Finding the thickness of a film with (10-10) faces that gives AlAs (wurtzite) a chosen ionisation energy

For AlAs (wurtzite), an ionisation energy of 5.62 eV is targeted, with a tolerance of 0.02 eV. The thickness of a film with (10-10) faces is varied, and each setting is calculated with PBE in VASP 6.6.1. Each calculation must use one of the settings 3.5, 7, 10.5 and 14 Å. Settings outside this list are not available.

Starting at 10.5 Å, the calculation returns 5.34 eV. The result lies below the target. To find the direction, a second run follows at 7 Å, giving 5.39 eV. The target has not yet been reached in this direction. Continuing to 3.5 Å gives 5.62 eV. With this result, the target of 5.62 eV is met within the tolerance. The search is complete.